Which of 12 crystals that contain oxygen has a volume per atom of 11.316 Å³, within 0.200 Å³? The volume per atom is calculated with SevenNet-l3i5 in SevenNet, one candidate at a time.

The mean atomic mass is already known for every candidate, as listed below.

```
candidate           mean atomic mass (u)
Zr2GeO6 (I4/mmm)                      39
In6PtGe2O9 (Fm-3m)                    65
ZnIn2SiO6 (R-3)                       42
Ca2TaGaO6 (I4/m)                      43
BaSrZr2O6 (I-42m)                     50
LaSc2BiO6 (P4/mmm)                    53
PtO2 (rutile)                         76
TaPb2BiO6 (Fm-3m)                     90
Li4SO (P4/mmm)                        13
MgTi2GeO6 (R3)                        29
SrHf2PbO6 (P-6m2)                     75
IrRuO4 (Cmmm)                         60
```

We can be guided by a trend seen before in crystals that contain oxygen: those with a higher mean atomic mass mostly have a larger volume per atom.

The first candidate is LaSc2BiO6, and its volume per atom comes out as 13.666 Å³. Too high. We therefore choose MgTi2GeO6, whose mean atomic mass is lower (29 u), and find 11.410 Å³. We have found the crystal we were looking for, which ends the search.